Calculations with r2SCAN+rVV10, carried out in VASP 6.6.1 for one candidate after another, are used to find which of 10 crystals that contain aluminium has a band gap of 1.87 eV within 0.10 eV. Relaxation of the crystal structures had been carried out with PBEsol before the present calculations.

Each candidate's mean atomic mass is known beforehand and appears in the table below.

| candidate | structure | mean atomic mass (u) |
|---|---|---|
| AlGa4B3As4N4 | P3m1 | 43.4 |
| InAlSb2 | P-4m2 | 96.3 |
| SrLaAlO4 | I4mm | 45.4 |
| HfAl | WC type | 102.7 |
| Sc2AlGa3N6 | P31m | 34.2 |
| AlGaInN3 | Cmc2_1 | 42.3 |
| Al4SbAs3 | Cm | 56.8 |
| Al3GaO6 | R-3 | 24.7 |
| YAlN2 | P3m1 | 36.0 |
| GaAlAs2 | P3m1 | 61.6 |

For crystals that contain aluminium, earlier results link a higher mean atomic mass to a smaller band gap in most cases. The choice of the next candidate follows this rule.

1. We begin with AlGa4B3As4N4, which gives 0.00 eV.
2. Being too low, the value points to a lower mean atomic mass. Accordingly, Sc2AlGa3N6 (34.2 u) is calculated next, giving 2.91 eV.
3. The linear estimate from the last two results is a mean atomic mass of about 37.5 u. Closest to this among those left is YAlN2 at 36.0 u, giving 2.12 eV.
4. This is too high, so a crystal with a higher mean atomic mass comes next: AlGaInN3, with 42.3 u. It gives 1.81 eV.

That matches the target of 1.87 eV within the tolerance, so this is the crystal that was looked for.